This search covers 14 crystals that contain niobium. The target formation energy is -1.53 eV/atom, with a tolerance of 0.10 eV/atom. One candidate at a time is calculated with PBE, using Quantum ESPRESSO 7.5.

We already have the mean nearest-neighbour distance of each candidate from earlier calculations. The values are as follows.

```
candidate,structure,mean nearest-neighbour distance (Å)
NbV2Al,Ama2,2.513
Ta2NbWO8,C2/m,2.016
Zr3NbN4,P-6m2,2.256
Zr4Ti2NbMoSi8,Cm,2.540
NbPdSi,Pnma,2.519
NbSi5C6,P3m1,1.916
Nb2C,CdI2 type,2.199
ZrTiNbN3,Imm2,2.178
ZrNbSi2O8,I-4m2,1.724
HfNb2MoN4,Cm,2.189
NbAlO4,C2/m,1.876
Zr2Nb2WC5,R-3m,2.255
NbAl2Ni,Heusler,2.669
Sr4NbAsO8,C2/m,2.159
```

For crystals that contain niobium, earlier results link mean nearest-neighbour distance and formation energy. When the mean nearest-neighbour distance is larger, the formation energy is mostly higher as well. This guides the search.

First, ZrNbSi2O8 is calculated. Its formation energy is -2.80 eV/atom. This is below the target. A larger mean nearest-neighbour distance should help. Ta2NbWO8 has a mean nearest-neighbour distance of 2.016 Å, and its result is -2.35 eV/atom. A linear estimate from the last two results points to a mean nearest-neighbour distance of about 2.548 Å. The closest remaining candidate is Zr4Ti2NbMoSi8, with 2.540 Å. Its result is -0.73 eV/atom. A linear estimate suggests a mean nearest-neighbour distance of about 2.281 Å. No remaining candidate is closer to this than Zr3NbN4, at 2.256 Å. The calculation gives -1.55 eV/atom. This value is close enough to -1.53 eV/atom. The search is complete after four runs.